### Control of the volume per atom of CdSe (zinc blende) by way of the pressure

The aim is to find the pressure at which CdSe (zinc blende) has a volume per atom of 28.3 Å³, to within 0.2 Å³. Each run uses PBE+D3 in CP2K. Only the settings 0, 1.5, 3 and 4.5 GPa can be computed.

The first run, at 0 GPa, gives 28.8 Å³.

So far the result is too high. It is known that pressure lowers the volume per atom. The search therefore moves to 1.5 GPa, which gives 28.0 Å³. The target of 28.3 Å³ falls between the results of the neighbouring settings 0 GPa and 1.5 GPa. Both results lie outside the tolerance, so no setting is found. Of the two, 1.5 GPa comes closest, with 28.0 Å³. Interpolating linearly gives about 0.9 GPa.